At which pressure does VAsBr (Cmmm) reach a change in volume per atom of -4.10 %, to within 0.20 %? This is settled by PBEsol calculations run in the unnamed code. Only 1, 2, 3 and 4 GPa are available as settings for the runs.

A first run is made at 2 GPa and gives -2.77 %. The value lies above the target. Since one run cannot tell which direction helps, a second is made at 3 GPa, with -3.99 %. Close enough to -4.10 %. Done after two runs.